At what biaxial strain in the (0001) plane does Hf2NbO6 (P-3m1) have a strain normal to the plane of −1.65 %, to within 0.40 %? I find out with calculations in VASP 6.6.1, using PBEsol. For this question I am restricted to runs at -3, -1.5, +1.5 and +3 %.

I start at −3 % and obtain 4.05 %. With the value too high at this point, I use the fact that a crystal that is stretched in a plane usually gets thinner across it. Accordingly I run +1.5 % next, which gives −1.93 %. This meets the target of −1.65 % within the tolerance, so no further run is needed. By interpolating between the runs I estimate that exactly −1.65 % is reached at about +1.29 %.